The runs below seek the share of S replaced by Sb at which EuS (rock salt) has a lattice parameter a of 5.9214 Å, within 0.0100 Å. All of them were carried out with MACE-MPA-0 in MACE 0.3.16. The settings available for runs are 0, 6.25, 12.5 and 25 %, and each run uses exactly one of them.

Starting at 0 %, the value obtained is 5.8573 Å. The search began at one end of the settings, where the result turned out too low. Only one direction was left open after that, and the following run, at 12.5 %, gave 5.9758 Å. Drawing a straight line through the two most recent results puts the target at about 6.8 %. The closest setting that can be used is 6.25 %, which gives 5.9175 Å. This meets the target of 5.9214 Å within the tolerance, and the search stopped after three runs in total.